### Maximum zone-centre phonon frequency without LO shift of crystals with the rock-salt structure and selection of a candidate

This search concerns 15 crystals with the rock-salt structure, of which one with a maximum zone-centre phonon frequency without LO shift within 10.0 cm⁻¹ of 224.8 cm⁻¹ is to be found. Each candidate is evaluated separately in CP2K with PBE. The following values of volume per atom were taken from earlier calculations on the candidates.

| candidate | volume per atom (Å³) |
|---|---|
| RbCl | 37.8 |
| YSe | 24.0 |
| LaSe | 28.7 |
| ZrS | 17.9 |
| InN | 13.3 |
| CoH | 6.4 |
| SrSe | 31.4 |
| GaN | 9.8 |
| VO | 9.2 |
| LaP | 27.9 |
| ZrC | 13.2 |
| CaSe | 26.5 |
| ScSe | 20.6 |
| PbBi | 35.0 |
| ZrN | 12.3 |

In earlier results for crystals with the rock-salt structure, the volume per atom and the maximum zone-centre phonon frequency without LO shift mostly move in opposite directions: a larger volume per atom goes with a lower maximum zone-centre phonon frequency without LO shift. This trend is used in selecting the next candidate.

Starting with LaSe, a value of 175.3 cm⁻¹ was obtained.

Being below the target, the result points to a smaller volume per atom. For CaSe (volume per atom 26.5 Å³), the calculation gave 172.0 cm⁻¹.

The value obtained for CaSe runs counter to the rule of thumb, indicating that the volume per atom is not all that matters. The search is therefore continued. As the last result is too low, YSe, with a smaller volume per atom (24.0 Å³), was calculated next and gave 201.3 cm⁻¹.

Joining the last two results by a straight line, the target corresponds to a volume per atom of approximately 22.0 Å³. The calculation for ScSe, the nearest remaining candidate at 20.6 Å³, gave 228.7 cm⁻¹.

The result lies within the tolerance, and the crystal is taken as the one that was looked for.